For Al2CO (P-6m2), we look for the thickness of a film with (11-20) faces at which the electron affinity comes to 3.202 eV, allowing 0.030 eV either way. We use r2SCAN+rVV10 in VASP 6.6.1 for each calculation. A different method, PBEsol, was used earlier to relax the crystal structures. We can only run the calculations at the following settings: 3.5, 5.2, 6.9 and 8.6 Å. Values in between are not available.

At 5.2 Å, the first calculation gives 2.901 eV. The result is too low, but a single run does not show which way to move. A second run at 6.9 Å gives 2.797 eV. Moving in this direction made things worse, so next we try 3.5 Å, on the other side, and get 3.212 eV. This falls within the tolerance, so the search is finished.